Searching crystals that contain tin for a given density of states near the Fermi level

This entry searches 13 crystals that contain tin for a density of states near the Fermi level of 0.310 states/eV per atom within 0.010 states/eV per atom, calculating one candidate at a time by PBE+D3(BJ) in CP2K. The structures used here had been relaxed beforehand with PBEsol, not with the method of the calculations themselves. I list the candidates with their mean atomic mass, which is known in advance.

```
candidate   structure  mean atomic mass (u)
CuAuSn2          Imm2                124.48
Si4Ge2SnC3       P3m1                 41.23
Ge5Sn            Imm2                 80.31
Cu3Sn            Pmmn                 77.34
Ge2Sn            C2/m                 87.99
Ge3Sn            C2/m                 84.15
In3Au2Sn          R3m                142.85
NaAg4Sn2         R-3m                 98.84
Cu2AgAuSn2       I4mm                111.56
LiAg2Sn       Heusler                 85.35
Cu3Ag3Sn2          Pm                 93.96
Si2GeSnC2        P3m1                 45.26
CuAg5Sn2           Pm                105.04
```

For crystals that contain tin, earlier results show that a higher density of states near the Fermi level mostly comes with a higher mean atomic mass. This guides my choice among the candidates.

For Ge2Sn, the first candidate, the result is 0.042 states/eV per atom. That is too low, so I turn to a crystal with a higher mean atomic mass: In3Au2Sn, whose mean atomic mass is 142.85 u. It gives 0.357 states/eV per atom. A straight line through the last two results puts the target at a mean atomic mass of about 134.66 u. Of the candidates left, CuAuSn2 comes nearest with 124.48 u, and it gives 0.308 states/eV per atom. So this is the crystal the search was meant to find.